Aim: among 10 mercury-doped crystals, find one with a change in volume per atom of 3.8 %, within 0.1 %. Candidates are calculated one by one with MACE-MPA-0 in MACE.

The distance to the site's neighbours of every candidate is known from earlier calculations and listed below.

| candidate | crystal structure | defect | mean distance to neighbours (Å) |
|---|---|---|---|
| AlGaInN3 | P3m1 | Hg-doped, cell of 36 atoms | 2.293 |
| Sc3GaN4 | R-3m | Hg-doped, cell of 32 atoms | 2.318 |
| AlGa2In3N6 | Cm | Hg-doped, cell of 36 atoms | 2.291 |
| BeCdGe2P4 | I-4 | Hg-doped, cell of 40 atoms | 2.535 |
| GaInP2 | Pmn2_1 | Hg-doped, cell of 32 atoms | 2.572 |
| Ba3Na2SrLi2H12 | P-4m2 | Hg-doped, cell of 40 atoms | 2.032 |
| LuCu2O4 | I4_1/a | Hg-doped, cell of 28 atoms | 2.237 |
| AlGa2N3 | Cmc2_1 | Hg-doped, cell of 24 atoms | 2.200 |
| InFe2Co4Sb | R-3m | Hg-doped, cell of 32 atoms | 2.767 |
| AlGaIn2O6 | P-6m2 | Hg-doped, cell of 30 atoms | 2.361 |

The choice is guided by earlier results for mercury-doped crystals: a larger distance to the site's neighbours has mostly come with a smaller change in volume per atom.

1. Hg-doped AlGaInN3 comes first. Its change in volume per atom is 2.8 %.
2. Since the result falls short of the target, the next candidate is chosen with a smaller distance to the site's neighbours. This is Hg-doped AlGa2N3, with a distance to the site's neighbours of 2.200 Å, and its calculation yields 3.8 %.

This crystal fits the target, so the search stops here.